**Dependence of the maximum zone-centre phonon frequency without LO shift of Mg2SiGeN4 (I-4) on the pressure and search for a target value**

The aim is to identify the pressure for which the maximum zone-centre phonon frequency without LO shift of Mg2SiGeN4 (I-4) equals 855.11 cm⁻¹ to within 2.00 cm⁻¹. This is addressed by calculations with VASP at the PBEsol level. The set of settings for which runs are possible is limited to 0, 2.5, 5 and 10 GPa.

Starting at 0 GPa, the calculation yields 806.77 cm⁻¹.
A value that was too low was obtained at the extreme setting used first, so that only one side of the range was left to be searched. The calculation with 2.5 GPa gave 818.99 cm⁻¹.
A linear estimate from the last two runs places the target at about 9.9 GPa. The calculation is therefore performed at 10 GPa, the closest available setting, and yields 856.00 cm⁻¹.
The value of 856.00 cm⁻¹ at 10 GPa lies within the tolerance, so the search is concluded after three runs.

A complete list of the runs, arranged in the sequence in which they were carried out, is given in the table below.

| pressure (GPa) | max. phonon at Γ, no LO shift (cm⁻¹) |
|---|---|
| 0 | 806.77 |
| 2.5 | 818.99 |
| 10 | 856.00 |